# A chosen density for Al3InN4 (Pm-3m), reached by varying the pressure

At which pressure does the density of Al3InN4 (Pm-3m) reach 5.74 g/cm³, within 0.01 g/cm³? Calculations with LDA in VASP 6.6.1 should answer this. The choice is limited to 0, 3, 6 and 9 GPa. Settings in between can't be run.

We start at 6 GPa and get 5.68 g/cm³.

So far the result is too low. We know that pressure raises the density. That points to 9 GPa, which gives 5.74 g/cm³.

That is within the tolerance, so the search stops here.